The question is at which pressure the density of CaF2 (fluorite) comes to 3.497 g/cm³, within 0.020 g/cm³. It was answered by calculations with PBEsol using VASP. No settings other than 0, 4, 8 and 16 GPa can be used in the calculations.

Initially, a value of 3.245 g/cm³ was obtained at 0 GPa.

The result up to this point was too low. This, together with the fact that pressure raises the density, led to 8 GPa being calculated next, and 3.504 g/cm³ was obtained. The value agrees with the target of 3.497 g/cm³ within the tolerance, and the search was therefore stopped after two runs.